## Search over share of Mo replaced by Al for a target formation energy of WMoN2 (Cm)

The question addressed was at what share of Mo replaced by Al the formation energy of WMoN2 (Cm) would be −0.468 eV/atom, with a tolerance of 0.010 eV/atom. It was answered by a series of PBE calculations in VASP 6.6.1. Only the settings 0, 33.3, 66.7 and 100 % were accessible to the calculations.

Starting at 33.3 %, the calculation gave a value of −0.377 eV/atom.

This was higher than the target. A single result did not show in which direction to move, so the calculation was repeated at 100 %, which gave −0.500 eV/atom.

As the target was between the results obtained at 33.3 % and 100 %, the setting 66.7 % was tried next, giving −0.469 eV/atom.

As this was within the tolerance, the search stopped at that point.